This search looks for a crystal with an elastic constant C33 of 56.14 GPa, within 5.00 GPa, among 12 crystals that contain silver. The elastic constant C33 is calculated with PET-MAD-S 1.6 in UPET, one candidate at a time.

The following table lists the formation energy of each candidate. These values come from earlier calculations.

```
candidate            formation energy (eV/atom)
Ag2SnBi (P-6m2)                           0.202
CuAgSn (I4/mmm)                           0.093
Al2CuAg (P3m1)                            0.003
AgAu3PtIr (P4mm)                          0.122
Ga3AgAs2Te2 (P-4m2)                      -0.375
GaAgSe2 (I-42d)                          -0.545
AlCu2Ag (P-3m1)                          -0.002
SrAgHSe (P4/nmm)                         -0.941
NaAgBr2 (P3m1)                           -1.223
InAg5 (R32)                              -0.017
Cu2AgAu (I4/mmm)                          0.018
YAgSi (P-62m)                            -0.650
```

Among crystals that contain silver, a higher formation energy mostly goes with a higher elastic constant C33. The search uses this to choose the next candidate.

The first calculation is for YAgSi. The elastic constant C33 is 147.72 GPa. The value is too high. NaAgBr2 is calculated next, because its formation energy of -1.223 eV/atom is lower. The result is 42.66 GPa. The result lies below the target. The search moves to a higher formation energy. The next candidate is SrAgHSe, with -0.941 eV/atom. It yields 59.03 GPa. SrAgHSe gives 59.03 GPa. This meets the target of 56.14 GPa. The search took three runs.